The task is to locate the thickness of a film with (11-20) faces for which the mean nearest-neighbour distance of Zn3BeSeS3 (R3m) equals 2.216 Å, with a tolerance of 0.002 Å. All runs use PBEsol in Quantum ESPRESSO. Calculations are available only at 3.8, 5.6, 7.5 and 9.4 Å, so the question can be answered only for these settings.

At 7.5 Å, the initial calculation yields 2.205 Å.

With the result below the target and no direction yet known, a second run at 9.4 Å is needed. It gives 2.215 Å.

The result is close enough to the target value of 2.216 Å, so the search ends after two runs.